For Al2Ga3As5 (I-4m2), the in-plane stress is to be brought to -0.9 GPa within 0.2 GPa by choosing the biaxial strain in the (001) plane. Runs use GFN1-xTB in tblite. Runs are possible only at -2, -1, +1 and +2 %.

The first run, at +1 %, gives 0.8 GPa.
So far the result is too high. It is known that more stretching needs more tensile stress. The search therefore moves to -2 %, which gives -1.7 GPa.
A straight line through the two latest points meets the target at roughly -1.0 %. Next is -1 %, the nearest available, giving -0.8 GPa.
This lies close enough to the target of -0.9 GPa, and the search stops after three runs.